### The film height of BiSbSe3 (single layer) as a function of strain along a shortest lattice vector under uniaxial stress

The aim is to find the strain along a shortest lattice vector under uniaxial stress that brings the film height of BiSbSe3 (single layer) to 6.96 Å within 0.01 Å, using LDA calculations performed in SIESTA 5.4.2. The available runs are restricted to the settings -2, -1, 0, +1 and +2 %.

At +1 %, the first run yields 6.93 Å. As the value is too low and its dependence on the setting is not yet known, the next run is placed at -1 %. It gives 6.99 Å.

From the last two runs, a linear estimate puts the target at approximately 0.0 %. The next run is therefore at 0 %, the nearest setting available, and gives 6.96 Å. This lies within the tolerance, and the search is complete after three runs.

All calculations are collected in the following table, in order of execution.

| strain (%) | height (Å) |
|---|---|
| 1 | 6.93 |
| -1 | 6.99 |
| 0 | 6.96 |